**Screening films with (11-20) faces by electron affinity**

The search covers 10 films with (11-20) faces. The goal is an electron affinity of 3.763 eV within 0.060 eV, calculated for each candidate in turn with PBEsol+D3(BJ) in SIESTA 5.4.2. A separate r2SCAN relaxation fixed the crystal structures before this step.

We start from known values. The next table gives the band gap of each candidate from earlier work.

\begin{tabular}{lrrr}
\hline
candidate & crystal structure & film & band gap (eV) \\
\hline
AlIn2P2N(11-20) & P3m1 & 5.8 Å & 0.631 \\
InCdSbS(11-20) & R3m & 8.8 Å & 1.302 \\
Ge(11-20) & P6\_3/mmc & 8.0 Å, H-capped & 1.577 \\
KIO3(11-20) & R3m & 12.3 Å & 2.925 \\
ZnSiO3(11-20) & R3m & 11.0 Å & 2.848 \\
MgSiO3(11-20) & R3c & 4.8 Å & 3.397 \\
GaInS3(11-20) & R3c & 12.7 Å & 1.415 \\
In5Sb2AsP2(11-20) & R3m & 8.7 Å & 0.970 \\
Cd4HgS5(11-20) & R3m & 4.1 Å & 2.151 \\
Al3GaP2N2(11-20) & P3m1 & 8.7 Å & 1.000 \\
\hline
\end{tabular}

For films with (11-20) faces, previous calculations show that band gap and electron affinity mostly move in opposite directions. A larger band gap thus points to a smaller electron affinity, and we choose accordingly.

For Al3GaP2N2(11-20), the first candidate, you obtain 4.006 eV. Since the value exceeds the target, InCdSbS(11-20) comes next, with a larger band gap of 1.302 eV. It gives 3.759 eV. The value is close enough to 3.763 eV, so this crystal is the answer.